Calculations with PBEsol in VASP are used to determine the strain along [001] under uniaxial stress at which the volume per atom of ZrMoO4 (P2_1) equals 10.949 Å³, within 0.007 Å³. Calculations are available only at the following settings: 0, +1.5, +3 and +4.5 %.

At 0 %, the first run yields 10.892 Å³.

It is known that stretching a crystal usually gives it more volume. As the value was too low, the search moved to +3 %, and the result was 10.993 Å³.

A linear estimate based on the last two runs points to about +1.7 %, and the nearest available setting, +1.5 %, yields 10.945 Å³.

This lies within the tolerance of the target value, and the search ends here.